### Finding the strain along [001] under uniaxial stress that gives PdPtSiGe (Pm) a target mean nearest-neighbour distance

This workflow looks for the strain along [001] under uniaxial stress that brings the mean nearest-neighbour distance of PdPtSiGe (Pm) to 2.4393 Å, with a tolerance of 0.0009 Å. The calculations use r2SCAN in VASP. No run can be made at settings other than -3.6, -2.4, -1.2 and 0 %.

The first run, at 0 %, gives 2.4466 Å. The next setting follows from the fact that stretching a crystal usually moves its atoms apart. Since the value so far is too high, the run is made at -1.2 %, and the result is 2.4421 Å. The last two results define a straight line that reaches the target at about -1.9 %. Since the closest setting available is -2.4 %, the next run uses it and gives 2.4375 Å. At this point the search stops with no match. The results for -2.4 % and -1.2 % enclose the target of 2.4393 Å, but both lie outside the tolerance, and no setting exists between them. The closest result belongs to -2.4 %, which gives 2.4375 Å. A straight line through the two results meets the target at about -1.9 %.